There are 11 crystals of space group P-3m1. We need one with a formation energy of −1.3080 eV/atom within 0.1000 eV/atom. Each candidate is run separately with PBE in CP2K 2026.2. Known mean atomic mass for all candidates:

```
candidate	mean atomic mass (u)
Sn2C	83.1
HgSnPb4Te6	159.5
Cs2ZrWCl6	75.4
LaScAl2O6	33.4
LaTiAl2O6	33.7
BaSr2MgSi2O8	37.2
Pt2Ge3	121.6
Ca2PbH6	32.6
Al2InN3	35.1
Sc2O3	27.6
Cs2MnAuCl6	73.0
```

Earlier results on crystals of space group P-3m1 are used here. In that group, the formation energy is mostly higher where the mean atomic mass is higher. First candidate: BaSr2MgSi2O8. Its formation energy is −2.9580 eV/atom. Too low. We choose Sn2C, with a higher mean atomic mass of 83.1 u. It gives 1.0329 eV/atom. Above target. Next candidate: Cs2MnAuCl6, whose mean atomic mass is lower at 73.0 u. Result: −1.3066 eV/atom. This is the crystal that was looked for. The search ends after three runs.